## How I picked one of the crystals of the NiAs type for its Fermi velocity

I searched 11 crystals of the NiAs type for a Fermi velocity of 8.625 ×10⁵ m/s, with a tolerance of 0.100 ×10⁵ m/s, calculating one candidate at a time with PBE in CP2K. I took the crystal structures from an earlier relaxation with PBEsol and did not relax them again. I started from the mean atomic mass, which is known for all candidates:

```
candidate  mean atomic mass (u)
PdSe                      92.70
NiS                       45.38
NiBi                     133.84
TiTe                      87.73
AgPt                     151.48
CoSe                      68.95
RhTe                     115.25
CoPt                     127.01
TaN                       97.48
PdTe                     117.01
MnSe                      66.95
```

In earlier results for crystals of the NiAs type, the ones with a higher mean atomic mass mostly had a higher Fermi velocity, which is what I used here.

First I calculated NiS and got 3.491 ×10⁵ m/s. To bring the value up, NiBi is chosen for its higher mean atomic mass (133.84 u). Result: 6.248 ×10⁵ m/s. That is too low. The next candidate has a higher mean atomic mass. It is AgPt, at 151.48 u, and it gives 8.590 ×10⁵ m/s. This is the one, and the search ends here.